### The minimum direct gap across crystals of space group P3m1 and the search for a desired value

Calculations with the unnamed code, using r2SCAN+D4, are performed candidate by candidate in order to find which of 12 crystals of space group P3m1 has a minimum direct gap of 1.54 eV, within 0.07 eV. For each candidate the volume per atom has been computed before, and the results are set out here.

```
candidate    volume per atom (Å³)
NaInBr4                      27.6
SrZnCdAs2                    24.0
ZnCdTe2                      31.5
Zn4SeS3                      20.1
Al2GaSbAs2                   24.7
GaInSeS                      25.5
Zn3CdS4                      20.7
ZnCd5Te4Se2                  31.5
Ga3InSe2S2                   24.4
Ga3InTeSe3                   27.3
Ga3InSe4                     25.9
AlGa2AsP2                    20.9
```

Which candidate to try is decided with reference to crystals of space group P3m1, for which earlier work shows that a larger volume per atom is mostly accompanied by a smaller minimum direct gap.

For Ga3InSe4, the first crystal calculated, the minimum direct gap is 1.17 eV. To raise the result, a candidate with a smaller volume per atom is needed, and Ga3InSe2S2 (24.4 Å³) is calculated next, giving 1.53 eV. This is the crystal that was looked for, and no further candidates need be examined.